Calculations at the HSE06@PBE level in GPAW are used here to find, one by one, which of 12 films with (10-10) faces has an electron affinity of 1.610 eV, within 0.100 eV. The crystal structures used here had been relaxed beforehand with PBE. Listed here is band gap for the candidates, as found in earlier calculations.

| candidate | crystal structure | film | band gap (eV) |
|---|---|---|---|
| LuF3(10-10) | P-3m1 | 13.4 Å | 9.499 |
| Mg3Te2Se(10-10) | P6_3mc | 7.8 Å | 3.010 |
| ZnSe(10-10) | wurtzite | 7.0 Å | 2.751 |
| ZnS(10-10) | – | 10 Å, S at the surface | 3.349 |
| Zn3Te2O(10-10) | – | 11 Å, O at the surface | 1.278 |
| AlAuO2(10-10) | P6_3/mmc | 7.6 Å | 1.148 |
| AlN(10-10) | P6_3/mmc | 14.3 Å | 2.873 |
| Pb6SeS5(10-10) | P-3m1 | 3.7 Å | 1.560 |
| SiC(10-10) | P6_3mc | 8.1 Å, H-capped | 3.767 |
| Zn4TeS3(10-10) | – | 13 Å, Te at the surface | 1.543 |
| Al5InN6(10-10) | P31m | 4.8 Å | 2.827 |
| CdSe(10-10) | wurtzite | 11.4 Å | 1.842 |

For films with (10-10) faces, earlier results indicate that electron affinity mostly falls where band gap is larger. The search uses this to pick candidates.

The first candidate is Zn4TeS3(10-10), with an electron affinity of 3.398 eV. Since the result is above the target, SiC(10-10) is chosen next for its larger band gap of 3.767 eV. Its result is 1.863 eV. Too high. Next is LuF3(10-10), whose band gap of 9.499 eV is larger, with a result of 1.672 eV. That matches 1.610 eV closely enough, so the search stops after three runs.